## Finding the strain along [0001] under uniaxial stress that gives LuAuSi (P-6m2) a chosen volume per atom

In this search, the setting that changes is the strain along [0001] under uniaxial stress, and the goal is a volume per atom of 18.497 Å³ for LuAuSi (P-6m2), within 0.020 Å³. All runs use MS0 in VASP. It helps to keep in mind that the calculations cover just 0, +0.75, +1.5 and +2.25 %, and nothing beyond these settings.

We begin at 0 %, which gives 18.450 Å³.

It is known that stretching a crystal usually gives it more volume. Because the result obtained so far is too low, the next run uses +0.75 %, and it yields 18.529 Å³. The search ends without a match. Between 0 % and +0.75 %, which sit next to each other among the available settings, the result passes through 18.497 Å³, but neither run lands close enough. Of the two, +0.75 % comes nearest, at 18.529 Å³. Interpolating in a straight line suggests the target would be reached at about +0.45 %.